### Searching crystals of three elements for a given minimum direct gap

To find which of 16 crystals of three elements reaches a minimum direct gap of 4.0 eV (within 0.2 eV), I ran HSE06@PBE in GPAW on one candidate after another. Before these calculations, the geometries had already been relaxed with PBE. I started from the mean atomic mass, which is known for all candidates:

```
candidate,structure,mean atomic mass (u)
AlH3S3,P2_12_12_1,18.0
SnPbTe2,P4/mmm,145.3
Al2TeO6,Cmmm,30.8
Sr2SI2,Ibam,92.2
Zn3Cd5Se8,Cm,86.9
TaAlO4,P-4m2,45.3
MgCd3S4,Amm2,61.2
K3NbO8,I-42m,28.2
AlB2N3,Cm,15.1
Ca3ZnO4,Pm-3m,31.2
NbInO4,P2/c,45.3
Zr3HfSe8,P-4m2,90.3
MgZn2Br6,P-3m1,70.5
Li2ClF,P4/mmm,17.1
WMoO6,P2_1/m,47.0
GaB2P3,P3m1,30.7
```

I chose the next candidate using a trend from earlier results: for crystals of three elements, a higher mean atomic mass mostly means a smaller minimum direct gap.

I started with GaB2P3, which gives 2.0 eV. That is too low. The next candidate has a lower mean atomic mass. It is AlB2N3, at 15.1 u, and it gives 4.6 eV. Linearly, the last two results point to a mean atomic mass of about 18.7 u. The nearest remaining crystal is AlH3S3 with 18.0 u. It comes out at 3.8 eV. That matches 4.0 eV, so this is the crystal I was after, found in three runs.